Crystals that contain antimony and their minimum direct gaps: finding a match

The question is which of 15 crystals that contain antimony has a minimum direct gap of 4.3 eV, within 0.1 eV. We calculate the minimum direct gap with PBE in Quantum ESPRESSO 7.5, one candidate at a time. The table gives the mean atomic mass for each candidate, which we have already.

```
candidate	mean atomic mass (u)
Al4Sb3As (P3m1)	68.5
Al3InSb4 (R3m)	85.4
Ga3BSb4N8 (Pm)	51.2
LaLu2SbO6 (R32)	70.7
Ba2AgSb (Heusler)	126.1
Li4TaSbO6 (C2)	35.5
PbSbBrO2 (I4mm)	88.2
Al4GaSb2As3 (R3m)	64.6
Al2In2Sb3P (Pmm2)	85.0
MgSbF5 (P2_1/c)	34.4
Sr2AlSbO6 (Fm-3m)	42.0
Cd4B3SbO10 (Cm)	42.4
AlGa2SbAs2 (Cm)	73.0
InAlSb2 (R3m)	96.3
InGe2SbTe5 (Cm)	113.3
```

We can lean on what is known for crystals that contain antimony. There, those with a higher mean atomic mass have mostly shown a smaller minimum direct gap, and this guides the choice. Let's begin with Sr2AlSbO6. Its minimum direct gap is 1.8 eV. We're under the target, so the next candidate should have a lower mean atomic mass. MgSbF5 has 34.4 u, and it comes out at 4.2 eV. This is close enough to the target of 4.3 eV, so the search can stop with this crystal.